# Searching crystals of three elements for a wanted Debye temperature

The task is to find, among 13 crystals of three elements, a crystal with a Debye temperature of 488.54 K within 10.00 K. We calculate one candidate after another with PET-OMat-S, using UPET.

Earlier calculations supply the mean nearest-neighbour distance for all candidates, and I list them here.

| candidate | structure | mean nearest-neighbour distance (Å) |
|---|---|---|
| Cr2AsP | P-6m2 | 2.446 |
| Hf5NbN6 | C2/m | 2.234 |
| ScBO3 | R-3c | 1.540 |
| ZrTa3Si4 | Pmmm | 2.639 |
| Hf2WC3 | I4/mmm | 2.228 |
| CdSnAs2 | I-42d | 2.672 |
| TiWO5 | Pmm2 | 1.864 |
| GaAgTe2 | P-4m2 | 2.726 |
| Sc2TeSe | R-3m | 2.777 |
| PdPtSi2 | P4/mmm | 2.655 |
| Mn5Co4Pt | P4/mmm | 2.505 |
| TiFePd | Imma | 2.586 |
| Ni3RuSi8 | Pm-3m | 2.366 |

Among crystals of three elements, a larger mean nearest-neighbour distance mostly goes with a lower Debye temperature, according to earlier results. This guides which candidate I pick next.

We begin the search with PdPtSi2. Its Debye temperature comes out as 112.88 K. To raise the result, we look for a crystal with a smaller mean nearest-neighbour distance. TiWO5, at 1.864 Å, gives 493.89 K. This matches 488.54 K within the tolerance, so the search ends here after two runs.